A hunt through crystals that contain cobalt for a given volume per atom

There are 13 crystals that contain cobalt to choose from. We want one with a volume per atom of 13.25 Å³, give or take 0.20 Å³. Each candidate is calculated in turn with PBE in VASP. We already know the mean atomic mass of all candidates. Here it is.

| candidate | structure | mean atomic mass (u) |
|---|---|---|
| V5CoAs3 | P6_3/mcm | 60 |
| Co3Pd | P-6m2 | 71 |
| PrNdCo10 | Pmmm | 73 |
| La2CrGa5Co2 | Ibam | 80 |
| TiCoGe | P-62m | 60 |
| CoAuSi2 | Pmc2_1 | 78 |
| Ti4Co7Ge6 | Im-3m | 61 |
| MnZnGaCoN | Pmmm | 53 |
| Zn5Co7BC2 | Pmma | 52 |
| Cd2Co12Si7 | P-6 | 54 |
| Mn2CoP | I-4 | 50 |
| Tb2Zr2Co3P8 | P-4m2 | 62 |
| TmCo2Si | Pnma | 79 |

Earlier results give a useful hint, at least for crystals that contain cobalt. The mean atomic masses and volumes per atom mostly move together. So a candidate with a higher mean atomic mass likely has a larger volume per atom. The search begins with Cd2Co12Si7. The calculation gives 12.28 Å³. Too low. V5CoAs3 has a higher mean atomic mass, namely 60 u, so it comes next. It gives 13.45 Å³. That matches the target of 13.25 Å³. The search ends here, after two runs.